For Ca3In (Fm-3m) I wanted the biaxial strain in the (111) plane at which the Fermi velocity reaches 4.201 ×10⁵ m/s, within 0.008 ×10⁵ m/s. I searched for it with PBEsol calculations in the unnamed code. Runs can be done at -0.75, 0, +0.75 and +1.5 % and at no other setting.

I began with a run at 0 % and got 4.103 ×10⁵ m/s.

The value is too low, and one run alone does not show the direction. A second run at +0.75 % gave 4.153 ×10⁵ m/s.

A linear estimate from the last two runs points to about +1.47 %. I used +1.5 %, the closest available setting, and it gave 4.206 ×10⁵ m/s.

Since this lies within the tolerance, no further runs were needed. The search took three runs in total.